The target is a mean nearest-neighbour distance of 2.044 Å for Ca2ZnN2 (I4/mmm), within 0.003 Å. We calculate with PBEsol in VASP 6.6.1 to locate the share of Ca replaced by Sr that gives it. Runs are available at 0, 25, 50, 75 and 100 % and at no other setting.

We start at 100 % and obtain 2.101 Å. With the first run at an end setting already too high, the search continues in the one direction left open. It tries 75 % and obtains 2.084 Å. The last two runs define a straight line that hits the target at about 16 %. We calculate at the nearest available setting, 25 %, which gives 2.056 Å. The linear estimate from the last two runs points to about 4 %, so we run at 0 %, the closest available setting. It yields 2.044 Å. The result lies within the tolerance, which ends the search after four runs.